I am searching 12 boron-doped crystals for a maximum gap near the Fermi level of 4.420 eV, within 0.200 eV, calculating one candidate at a time with r2SCAN in the unnamed code.

I collected the distance to the site's neighbours of the candidates from earlier calculations:

\begin{tabular}{lrrr}
\hline
candidate & crystal structure & defect & mean distance to neighbours (Å) \\
\hline
Mg3Zn2O5 & Immm & B-doped, cell of 50 atoms & 1.88 \\
Cu2SiS3 & Cc & B-doped, cell of 36 atoms & 1.97 \\
SiC & R3m & B-doped, cell of 40 atoms & 1.77 \\
ZnSnP2 & I-42d & B-doped, cell of 40 atoms & 2.06 \\
Zn3Hg3Te2Se3S & P31m & B-doped, cell of 36 atoms & 2.21 \\
ZnBeTe2 & I-42d & B-doped, cell of 32 atoms & 2.45 \\
Si3Sn & R3m & B-doped, cell of 32 atoms & 2.22 \\
GeC & P3m1 & B-doped, cell of 40 atoms & 2.01 \\
CO2 & P3\_121 & B-doped, cell of 54 atoms & 1.45 \\
ZrSiO4 & I4\_1/a & B-doped, cell of 60 atoms & 1.50 \\
Si7Ge & Pm & B-doped, cell of 32 atoms & 2.08 \\
Mg2GeO4 & spinel & B-doped, cell of 56 atoms & 1.53 \\
\hline
\end{tabular}

Earlier results for boron-doped crystals show that those with a larger distance to the site's neighbours mostly have a smaller maximum gap near the Fermi level. I use this to choose the next candidate. For B-doped Si7Ge, the first candidate, the result is 0.393 eV. That falls short, so I went to a smaller distance to the site's neighbours with B-doped CO2 (1.45 Å): 6.974 eV. By a straight line through the last two points, the target lies at a distance to the site's neighbours of about 1.69 Å. Of the candidates left, B-doped SiC is closest with 1.77 Å. It gives 2.259 eV. Linear estimate: distance to the site's neighbours about 1.62 Å. Nearest remaining: B-doped Mg2GeO4, 1.53 Å. Result: 3.737 eV. Too low. I moved to B-doped ZrSiO4, whose distance to the site's neighbours is smaller (1.50 Å), and got 4.354 eV. That matches 4.420 eV within tolerance, so I have my crystal.